The aim was to identify which of 13 crystals that contain calcium had an elastic constant C44 of 33.1 GPa within 3.0 GPa. Candidates were calculated one after the other with LDA in GPAW. Earlier calculations had provided the formation energy for every candidate, as summarised in the following table.

```
candidate	structure	formation energy (eV/atom)
CaLiAs	P-6m2	-0.9634
SrCaO2	R-3m	-3.1681
CaClF	P4/nmm	-3.4716
CaMoS4	I4_1/a	-0.9883
CaLi2	cubic Laves	-0.0143
NaCaP	P-62m	-0.8613
Na2Ca3Te4	P-43m	-1.1739
Ca2NbAlO6	Fm-3m	-3.3595
BaCa2Sb2	P-3m1	-1.0911
CaO	rock salt	-3.3242
CaZnSbF	P4/nmm	-1.8241
Ca2ZrPbO6	P4/mmm	-2.6515
CaAgTeF	P4/nmm	-1.9792
```

Candidates were chosen according to earlier findings for crystals that contain calcium, in which a higher formation energy mostly accompanied a lower elastic constant C44.

First, 78.9 GPa was obtained for SrCaO2.

Since the value exceeded the target, the next candidate was chosen with a higher formation energy. The calculation for CaZnSbF (-1.8241 eV/atom) yielded 2.4 GPa.

Drawing a straight line through the last two results gave an estimated formation energy of about -2.3635 eV/atom. The closest remaining candidate was Ca2ZrPbO6, with -2.6515 eV/atom, which gave 51.0 GPa.

The last two results, joined by a straight line, pointed to a formation energy of about -2.3468 eV/atom. Among those left, CaAgTeF was closest at -1.9792 eV/atom, and it gave 33.4 GPa.

This crystal was accordingly the one sought, and no further candidates were examined after four runs.